I search for the biaxial strain in the (0001) plane that gives Ge3Sn (P-3m1) a maximum zone-centre phonon frequency without LO shift of 272 cm⁻¹, within 1 cm⁻¹. The runs use LDA in CP2K. Keep in mind that the setup allows -1.6, -0.8, 0, +0.8 and +1.6 % and nothing else.

The first result, at 0 %, is 279 cm⁻¹. That is too high, and one run does not tell me which way to go, so I make a second run at −1.6 %. It gives 283 cm⁻¹.

The value gets worse, so the direction is wrong. At +0.8 %, on the other side, I get 276 cm⁻¹. A straight line through the last two results points to about +2.17 %. I run +1.6 %, the closest setting available, and it gives 272 cm⁻¹. That result is close enough to 272 cm⁻¹, and the search ends after four runs.

For reference, this table collects every run from the text above, in the order in which I ran them.

```
strain (%)  max. phonon at Γ, no LO shift (cm⁻¹)
0                                            279
−1.6                                         283
0.8                                          276
1.6                                          272
```